**Effective hole mass among crystals of space group P3m1**

Which of 12 crystals of space group P3m1 has an effective hole mass of 0.96 mₑ, within 0.05 mₑ? The effective hole mass is calculated with SCAN in VASP 6.6.1, one candidate at a time. We start from earlier calculations of the band gap. The table gives it for every candidate.

| candidate | band gap (eV) |
|---|---|
| InAlN2 | 1.3 |
| AlGaInAs3 | 0.4 |
| LuYO3 | 4.7 |
| InB2PN2 | 0.6 |
| La2HSeSF | 2.3 |
| La2YAlO6 | 3.2 |
| In2BN3 | 0.5 |
| Ga2BP3 | 1.1 |
| AlInAsP | 1.2 |
| YAlO3 | 3.5 |
| HfSiC2 | 1.5 |
| AlGaInP3 | 1.5 |

Among crystals of space group P3m1, those with a larger band gap mostly have a larger effective hole mass. We use this trend to choose the next candidate.

For the first candidate, InAlN2, the effective hole mass is 0.49 mₑ. The value falls short. A larger band gap should help, so La2HSeSF (2.3 eV) is next. It gives 1.40 mₑ. Since the result is too high, the next choice is HfSiC2, with a smaller band gap of 1.5 eV. The calculation gives 0.98 mₑ. This crystal meets the target. No further candidates are needed.